# Search among crystals with the cubic perovskite structure for a set bulk modulus

Which of these 9 crystals with the cubic perovskite structure has a bulk modulus of 154.1 GPa, within 5.0 GPa? We calculate the bulk modulus one candidate at a time, using RPBE in SIESTA. The candidates and their volume per atom, as found in earlier calculations, are as follows.

```
candidate,volume per atom (Å³)
RbCdF3,18.8
RbHgF3,20.2
CsHgCl3,31.9
CsCdCl3,31.4
ZrSnO3,14.8
ZrGeO3,14.4
SrTiO3,12.5
SrZrO3,14.9
RbNiF3,14.7
```

For crystals with the cubic perovskite structure, earlier results show a trend: those with a larger volume per atom mostly have a lower bulk modulus. The search uses this.

1. We start with SrZrO3. Result: 142.5 GPa.
2. The value falls short. A crystal with a smaller volume per atom should help. SrTiO3, at 12.5 Å³, gives 150.8 GPa.

This is the crystal that was looked for. The search ends after two runs.